At which biaxial strain in the (001) plane does the density of ZrTiO4 (I-4m2) come to 4.239 g/cm³, within 0.020 g/cm³? This was determined from rigid-ion Morse calculations in LAMMPS. Only the settings 0, +1.5, +3 and +4.5 % are accessible in the present set of runs.

Starting from 0 %, we obtain 4.352 g/cm³.

At this stage the result was too high. It is known that stretching a crystal usually lowers its density, so +1.5 % was chosen next, giving 4.283 g/cm³.

At +3 %, the setting closest to the linear estimate of +2.5 %, the result is 4.208 g/cm³.

Neither +1.5 % nor +3 %, which are neighbouring settings, gives a result within the tolerance, although the target of 4.239 g/cm³ lies between their values. The closest result is that of +3 %, namely 4.208 g/cm³. A linear estimate between the two points gives about +2.4 %.